Our question is simple to state: what number of layers brings the electron affinity of CdCl2 (R-3m) to 3.978 eV, to within 0.020 eV? Calculations with r2SCAN+D3(BJ) in VASP will tell us. Runs are available at 1, 2, 3 and 5 layers and at no other settings.

Our starting point is 2 layers, which gives 3.895 eV. Since the value is too low and one run gives no direction, we probe at 1 layer. This gives 3.682 eV. The last step took us further from the target, so we try 5 layers, on the other side. It gives 4.049 eV. The target lies between the results at 2 layers and 5 layers, so we try 3 layers, which lies between them. It gives 3.982 eV. We are now close enough to the target of 3.978 eV, and the search is complete after four runs.